The question is which biaxial strain in the (0001) plane brings the density of ZnS (P3m1) to 4.137 g/cm³ within 0.005 g/cm³. I calculate this with Stillinger-Weber in LAMMPS. My calculations cover -3.6, -2.4, -1.2 and 0 % and nothing else.

The run at -2.4 % comes first and gives 4.173 g/cm³. So far the result is too high, and stretching a crystal usually lowers its density. I therefore tried 0 % next and got 4.096 g/cm³. Drawing a straight line through the last two results, I expect the target at about -1.3 %. At -1.2 %, the nearest setting, I get 4.137 g/cm³. This is within the tolerance, so I stopped after three runs.